This section follows a search for the biaxial strain in the (001) plane that brings the volume per atom of Ag (fcc) to 16.931 Å³, with a tolerance of 0.020 Å³, based on EAM runs in LAMMPS. Runs are available at -1.5, -0.75, 0, +0.75 and +1.5 % and at no other settings, which means the setting in question can only be one of these.

Starting at 0 %, the calculation gives 17.105 Å³.

It is known that stretching a crystal usually gives it more volume. With the current value too high, this pointed the search toward −1.5 %, and the run there gave 16.939 Å³. That is close enough to 16.931 Å³ to fall within the tolerance, and no further runs were needed.